At which pressure does CdF2 (fluorite) reach an elastic constant C11 of 193 GPa, within 2 GPa? We answer that by running PBEsol calculations in Quantum ESPRESSO. Keep in mind that the choices are 0, 2.5, 5 and 10 GPa. We can't do a run at any other setting.

At 5 GPa, the result is 207 GPa. That's too high, and from one run we can't tell which way to go, so we try 2.5 GPa. It gives 194 GPa. That lands inside the tolerance around the target of 193 GPa, so we stop.